## Finding a target maximum zone-centre phonon frequency without LO shift among crystals with the fluorite structure that contain silicon

Target: a maximum zone-centre phonon frequency without LO shift of 290.9 cm⁻¹, tolerance 3.0 cm⁻¹, among 8 crystals with the fluorite structure that contain silicon. The calculations use PET-OMat-S in UPET and treat one candidate at a time. Each candidate already has a calculated volume per atom. The values are these:

```
candidate  volume per atom (Å³)
SiGe2                    19.445
CrSi2                    14.878
PdSi2                    16.273
PtSi2                    16.552
CoSi2                    12.812
RuSi2                    15.256
NiSi2                    13.335
TiSi2                    17.446
```

The choice follows a trend seen in earlier results for crystals with the fluorite structure that contain silicon. Those with a larger volume per atom mostly have a lower maximum zone-centre phonon frequency without LO shift.

The candidate PdSi2 goes first and gives 239.2 cm⁻¹. That is too low, so the next candidate has a smaller volume per atom: NiSi2, at 13.335 Å³. It gives 300.1 cm⁻¹. The result exceeds the target. We move to a larger volume per atom and pick CrSi2 (14.878 Å³), which gives 309.0 cm⁻¹. The rule of thumb fails for CrSi2, whose result lies further from the target. Other factors than the volume per atom matter too. Since the value is too high, we choose RuSi2, whose volume per atom is larger at 15.256 Å³. Its result is 289.8 cm⁻¹. The search stops at RuSi2: its value of 289.8 cm⁻¹ meets the target.